# Tuning the density of RuO2 (rutile) by biaxial strain in the (110) plane

At which biaxial strain in the (110) plane does the density of RuO2 (rutile) reach 6.900 g/cm³, within 0.006 g/cm³? We answer this with GFN1-xTB calculations in tblite. Only the settings -0.5, 0, +0.5 and +1 % are available for runs.

The first run, at 0 %, gives 6.982 g/cm³. The value so far is too high. Since stretching a crystal usually lowers its density, the next run uses +0.5 %. It gives 6.940 g/cm³. Fitting a straight line to the last two results puts the target near +0.98 %. The run at +1 %, the nearest setting, gives 6.897 g/cm³. This meets the target of 6.900 g/cm³ within the tolerance, and the search stops.